Which of 13 crystals of space group Pm that contain sulfur has a Debye temperature of 298.5 K, within 5.0 K? Candidates were calculated one at a time with PBEsol in VASP.

Values of the mean nearest-neighbour distance from earlier calculations are given below for all candidates.

| candidate | mean nearest-neighbour distance (Å) |
|---|---|
| Al3InS4 | 2.335 |
| Zn4TeSe2S | 2.405 |
| AlIn3S4 | 2.443 |
| MgZnCd2S4 | 2.407 |
| Cd3HgTe3S | 2.671 |
| Zn4TeSeS2 | 2.374 |
| Al2Cu2SO3 | 1.948 |
| Pb2SeSO6 | 1.813 |
| Zn3CdSeS3 | 2.356 |
| Mg2ZnCdS4 | 2.392 |
| Ga4SeS3 | 2.338 |
| Cd4Te2SeS | 2.628 |
| GaIn3S4 | 2.455 |

The choice was guided by earlier results for crystals of space group Pm that contain sulfur, in which a larger mean nearest-neighbour distance mostly went with a lower Debye temperature.

For Cd3HgTe3S, the first candidate, the Debye temperature came out as 155.5 K.

Too low, so the search moved to a smaller mean nearest-neighbour distance, choosing Al3InS4 at 2.335 Å. It gave 300.7 K.

Its result matched 298.5 K within the tolerance, which made it the crystal looked for.